My question here is which of 13 crystals of space group C2 that contain sulfur reaches a Debye temperature of 265.97 K, with a tolerance of 4.00 K. I answered it by calculating candidates one after another with PET-OMat-S in UPET. For each candidate I already have the volume per atom from previous calculations, which the following table lists.

| candidate | volume per atom (Å³) |
|---|---|
| Cu2B2Te3S | 19.74 |
| Mg4Hg2Te4SeS | 32.09 |
| InTlCu2Se2S2 | 24.10 |
| Zn4Hg2Te4SeS | 29.18 |
| SiGeSn2S8 | 27.00 |
| NaFeP2S7 | 24.61 |
| Ga2Cu2Se3S | 21.68 |
| In2Cu2Te3S | 28.54 |
| Cu6HS2Cl | 14.37 |
| CdAg2SiSe2S2 | 24.52 |
| Ga4Ag2As2SeS3 | 23.40 |
| SiSn3S8 | 28.09 |
| ScAlCdTe2S2 | 30.66 |

My choice is guided by earlier results for crystals of space group C2 that contain sulfur, in which those with a larger volume per atom mostly show a lower Debye temperature.

1. I began with NaFeP2S7, for which the Debye temperature comes out as 215.93 K.
2. The result is below the target. Moving to a smaller volume per atom, I took Cu2B2Te3S, at 19.74 Å³, which gives 331.09 K.
3. A straight line through the last two results puts the target at a volume per atom of about 22.49 Å³. Of the remaining candidates, Ga2Cu2Se3S comes nearest, at 21.68 Å³, and it gives 284.71 K.
4. A linear estimate from the last two results places the target near a volume per atom of 22.46 Å³. The closest remaining candidate is Ga4Ag2As2SeS3 (23.40 Å³), which gives 264.47 K.

This crystal is the one sought, and four runs were enough to find it.